# Selecting one of the silver-doped crystals by its change in volume per atom

The search covers 13 silver-doped crystals. The goal is a change in volume per atom within 0.100 % of 2.388 %, computed with PET-OMat-S in UPET for one candidate after another. Known distances to the site's neighbours from earlier calculations, one per candidate:

| candidate | crystal structure | defect | mean distance to neighbours (Å) |
|---|---|---|---|
| CdSO4 | Pmn2_1 | Ag-doped, cell of 24 atoms | 2.40 |
| NiSi2 | fluorite | Ag-doped, cell of 24 atoms | 2.50 |
| NiPd2PtSi2 | P-4m2 | Ag-doped, cell of 24 atoms | 2.71 |
| Pt | fcc | Ag-doped, cell of 27 atoms | 2.81 |
| LuInAu2 | Heusler | Ag-doped, cell of 32 atoms | 3.02 |
| SnPb5Se6 | P2/m | Ag-doped, cell of 24 atoms | 2.97 |
| ZnAl4Cu | I422 | Ag-doped, cell of 24 atoms | 2.70 |
| SrTiO3 | I4/mcm | Ag-doped, cell of 40 atoms | 2.10 |
| MgGePb2N4 | I-4 | Ag-doped, cell of 32 atoms | 2.26 |
| Mg4GaBi | R-3m | Ag-doped, cell of 24 atoms | 3.07 |
| Al6Ni3PtRu2 | P4/mmm | Ag-doped, cell of 48 atoms | 2.80 |
| La3BePS4 | P-43m | Ag-doped, cell of 36 atoms | 2.42 |
| Hg2Pt | P4/mmm | Ag-doped, cell of 24 atoms | 2.90 |

In earlier results on silver-doped crystals, the change in volume per atom was mostly smaller for those with a larger distance to the site's neighbours. This trend guides the choice. The search starts with Ag-doped NiPd2PtSi2, which yields 0.857 %. This is too low, so the next candidate has a smaller distance to the site's neighbours: Ag-doped La3BePS4, at 2.42 Å. It gives 2.409 %. With this result, the crystal fits the target of 2.388 %, and no further candidates are needed. The search took two runs.